Question: at which pressure does the density of Sr2CrN3 (P-1) reach 5.409 g/cm³, within 0.030 g/cm³? Calculations with PBEsol in VASP answer it. The only available settings are 0, 3, 6 and 12 GPa.

The first run, at 0 GPa, gives 4.889 g/cm³. The current result is too low. This points to 6 GPa, because pressure raises the density, and the run at 6 GPa gives 5.167 g/cm³. A straight line through the last two runs reaches the target at about 11.2 GPa. The nearest available setting, 12 GPa, gives 5.403 g/cm³. That meets the target: at 12 GPa, the result is 5.403 g/cm³, after three runs.